Which of these 12 films that contain antimony has a minimum direct gap of 1.3 eV, give or take 0.1 eV? We work through them one by one with PBE runs in VASP 6.6.1.

Below is the mean nearest-neighbour distance per candidate, as found in earlier calculations.

```
candidate	crystal structure	film	mean nearest-neighbour distance (Å)
In3SbP2(11-20)	P3m1	6.6 Å	2.616
InAuSb2(11-20)	R3m	6.8 Å	2.717
PbSb2O6(11-20)	P-31m	10.8 Å	2.034
Al3Ga2Sb4As(11-20)	R3m	8.7 Å	2.617
Bi2SbAs(11-20)	–	9 Å, As at the surface	2.839
Ga5Sb3As2(11-20)	R3m	8.5 Å	2.576
Na3Sb(0001)	P6_3/mmc	19.1 Å	3.125
Bi2Sb2Te3Se3(010)	Cm	6.3 Å	2.732
In2SbAs(110)	–	9 Å, Sb at the surface	2.690
Al2GaSb2As(100)	Imm2	8.6 Å	2.546
CaGa2Sb2(11-20)	R-3m	8.7 Å	2.708
InSbTe3(010)	Cc	8.2 Å	2.801
```

For films that contain antimony, past results show mean nearest-neighbour distance and minimum direct gap mostly moving in opposite directions: a larger mean nearest-neighbour distance, a smaller minimum direct gap. That steers the search.

We started with Bi2Sb2Te3Se3(010). Its minimum direct gap comes out at 0.7 eV.

That falls short. Trying a smaller mean nearest-neighbour distance with Al2GaSb2As(100) (2.546 Å) gives 1.1 eV.

Below target. Next is PbSb2O6(11-20), with a smaller mean nearest-neighbour distance (2.034 Å). Result: 2.3 eV.

Search closed after three runs without a hit. Going by the results so far and the rule we used to steer the search, the crystal we want should have a mean nearest-neighbour distance between 2.034 Å and 2.546 Å, but none of the remaining candidates falls in that window. The closest was Al2GaSb2As(100), at 1.1 eV.